# Reaching a target mean nearest-neighbour distance in Mg2SeS (R3m) by varying the thickness of a film with (11-20) faces

The task is to find the thickness of a film with (11-20) faces that brings the mean nearest-neighbour distance of Mg2SeS (R3m) to 2.435 Å, within 0.002 Å. Each run is a PET-OMAD-S calculation in UPET. Runs are available only at 6.1, 10.1, 14.2 and 18.2 Å.

The search starts at 6.1 Å, which gives 2.423 Å.

The first run used an extreme setting. Its value is too low. Only settings on one side remain. The next run uses 14.2 Å. It gives 2.447 Å.

The target is bracketed by 6.1 Å and 14.2 Å. A run at 10.1 Å, inside that range, gives 2.435 Å.

This meets the target within the tolerance. The search took three runs.